Task: find the biaxial strain in the (001) plane at which the density of TiWSi4 (Amm2) reaches 6.881 g/cm³, within 0.005 g/cm³. Calculations use PBE in CP2K 2026.2. Runs are possible at -3.6, -2.4, -1.2 and 0 % only.

Start at 0 %. Result: 6.749 g/cm³.

The value so far is too low. Since stretching a crystal usually lowers its density, the next setting is -2.4 %. It gives 6.881 g/cm³.

The target was 6.881 g/cm³. This result is within the tolerance, so the search stops.